Among 12 crystals of four elements, the aim is to find one whose Debye temperature equals 548 K to within 20 K. Candidates are calculated one after another with PET-OMAD-S in UPET. The mean nearest-neighbour distance of the candidates, as obtained in earlier calculations, is summarised in the following table.

```
candidate           mean nearest-neighbour distance (Å)
In2BBi2P (I-4m2)                                   2.50
WMoSi2Ge2 (Cmmm)                                   2.63
YScAl2N4 (C2/m)                                    2.11
Na2MgZnAs2 (P-4m2)                                 2.76
AlIn2Sb2As (I-4m2)                                 2.66
TiRuWC (P-6m2)                                     2.24
YNb2V4Sn6 (C222)                                   2.81
Zn2CdTeS2 (P3m1)                                   2.42
SnPbTeSe (R3m)                                     3.05
MgCdGe2O6 (R3)                                     1.93
Sc2AlInN4 (R-3m)                                   2.19
Ta3VW2C6 (P-6)                                     2.10
```

Within crystals of four elements, earlier results link a larger mean nearest-neighbour distance to a smaller value of Debye temperature in most cases. The candidates are chosen accordingly.

Starting with Na2MgZnAs2, the Debye temperature is found to be 287 K.

The result lies below the target. The search therefore moves to TiRuWC, whose mean nearest-neighbour distance is smaller at 2.24 Å, and obtains 410 K.

To raise the value, the next candidate is MgCdGe2O6, with a smaller mean nearest-neighbour distance of 1.93 Å. Its result is 532 K.

This crystal matches the target 548 K, so the search stops here after three runs.